Locating the pressure that yields a desired density for Cs4TiSnCl12 (P4/mmm)

The aim is a density of 3.701 g/cm³ (tolerance 0.020 g/cm³) for Cs4TiSnCl12 (P4/mmm), to be reached by varying the pressure. Calculations use PBEsol in GPAW 26.7.0. Calculations are available only at 0, 0.5, 1 and 2 GPa.

Starting from 0 GPa, the calculation gives 3.474 g/cm³.

1 GPa is chosen next because the value is too low and pressure raises the density. This run gives 3.713 g/cm³. This lies within the tolerance, and the search ends after two runs.